Finding the thickness of a film with (110) faces that gives LiH (rock salt) a wanted band gap

The question here concerns LiH (rock salt): what thickness of a film with (110) faces brings its band gap to 3.692 eV, give or take 0.010 eV? Calculations with r2SCAN, carried out in the unnamed code, provide the answer. A run is possible at each of 5.7, 8.5, 11.4 and 14.2 Å, and these are the only settings we can use.

The search opens with a run at 14.2 Å, and the result is 3.631 eV. An extreme setting was used for the first run, and the value it produced is too low. This leaves settings on one side only, and the natural next step is 8.5 Å. That run gives 3.807 eV. Since the runs at 8.5 Å and 14.2 Å bracket the target, we choose 11.4 Å, which lies between them, and obtain 3.694 eV. The result is close enough to the target value of 3.692 eV to fall within the tolerance, and the search is complete after three runs.